## Finding the biaxial strain in the (100) plane at which V2O5 (P-1) reaches a target volume per atom

Question: at which biaxial strain in the (100) plane does the volume per atom of V2O5 (P-1) reach 12.94 Å³, within 0.01 Å³? Calculations with PET-MAD-S 1.6+D3(BJ) in UPET answer it. Runs are possible only at 0, +1, +2 and +3 %.

The first try uses +1 % and yields 12.91 Å³. With the value too low, the search turns to +2 %, because stretching a crystal usually gives it more volume. The run gives 12.94 Å³. With this result inside the tolerance, the search ends. It takes two runs in all.